## Volume per atom as a selection criterion for crystals that contain yttrium

Among 12 crystals that contain yttrium, one is sought whose volume per atom lies within 1.00 Å³ of 37.75 Å³. The volume per atom is obtained candidate by candidate from PBE calculations in VASP. Each candidate's mean atomic mass, known beforehand, is given in the table below.

```
candidate    structure  mean atomic mass (u)
YNb        zinc blende                 90.91
YMgI2           P4/mmm                 91.75
Li2YAl3         P6/mmm                 30.62
Tb3YPb           P-62m                154.58
YSi6              R-3m                 36.77
Na2Y            I4/mcm                 44.96
Y3AlN4          I4/mmm                 43.72
BaY2         CdI2 type                105.05
YHgTe2          P6/mmm                136.17
Y3ScRu4          I-43m                 89.49
Y2AsN             R-3m                 66.69
Y2WC6            Fm-3m                 48.19
```

Within crystals that contain yttrium, earlier work shows that a larger volume per atom is mostly found together with a higher mean atomic mass, and candidates are chosen accordingly.

For Y2WC6, the first candidate, the volume per atom comes out at 18.25 Å³. The result falls short of the target. The next candidate is therefore BaY2, whose mean atomic mass is higher at 105.05 u, and it yields 38.65 Å³. The result falls within the tolerance of the target, so this is the crystal being sought.